Here's the question. At what strain along [001] under uniaxial stress does the mean nearest-neighbour distance of Ir5Sn7 (I4mm) reach 2.670 Å, within 0.001 Å? We answer it with PBE calculations in VASP. Runs are possible at -1.5, 0, +1.5 and +3 %. That's the full list.

We start at +3 %. That gives 2.679 Å.
Our value is too high. Because stretching a crystal usually moves its atoms apart, the next step is 0 %. It gives 2.674 Å.
The straight line through the last two results reaches the target near -2.4 %. So next is -1.5 %, the closest we have. That gives 2.670 Å.
That is inside the tolerance. We end the search after three runs.